Target mean nearest-neighbour distance for Mg2SiGeO6 (Cc) and the strain along [001] under uniaxial stress that yields it

This entry searches for the strain along [001] under uniaxial stress at which Mg2SiGeO6 (Cc) has a mean nearest-neighbour distance of 1.7503 Å, within 0.0004 Å. All runs use r2SCAN in VASP. Runs are available only at -2.4, -1.2, 0, +1.2 and +2.4 %.

The search starts at 0 %. The result is 1.7455 Å. The value so far is too low. Since stretching a crystal usually moves its atoms apart, the next setting is +1.2 %. It gives 1.7478 Å. A straight line through the last two runs reaches the target at about +2.5 %. The nearest setting available is +2.4 %. It gives 1.7501 Å. This meets the target of 1.7503 Å. No further runs.